Among 13 crystals that contain oxygen, the one with an elastic constant C33 of 50.0 GPa is to be found, to within 10.0 GPa. The candidates are calculated one at a time in VASP 6.6.1 with PBEsol.

The formation energy of each candidate is known from earlier calculations and is listed in the following table.

```
candidate	structure	formation energy (eV/atom)
Sc2GaInO6	P-3m1	-2.56
Ba2ZrTiO6	P4/mmm	-3.30
MgZnO2	R3m	-2.09
BaMoO4	I4_1/a	-2.64
HfCdAs2O8	I-4m2	-1.86
ZrSiO4	I4_1/a	-3.21
InAsO3	R3m	-1.42
AlBO3	R-3c	-2.83
YCuO2	P6_3/mmc	-2.45
Mg2ZnCdO4	P-4m2	-1.96
NaHgAs3O6	R3	-1.13
Ti2O3	R-3c	-3.04
AgBO2	I-42d	-1.48
```

In earlier results for crystals that contain oxygen, crystals with a higher formation energy mostly showed a lower elastic constant C33. Candidates are therefore picked with this trend in mind.

1. First, ZrSiO4 is calculated, and a value of 342.3 GPa is found.
2. A higher formation energy should bring the value down, so InAsO3 is chosen, with -1.42 eV/atom. Its result is 91.3 GPa.
3. From the last two results, a straight line suggests a formation energy of about -1.13 eV/atom. The candidate closest to this is NaHgAs3O6, with -1.13 eV/atom, and a value of 49.0 GPa is found.

This crystal is therefore the one that was looked for, and the search is complete.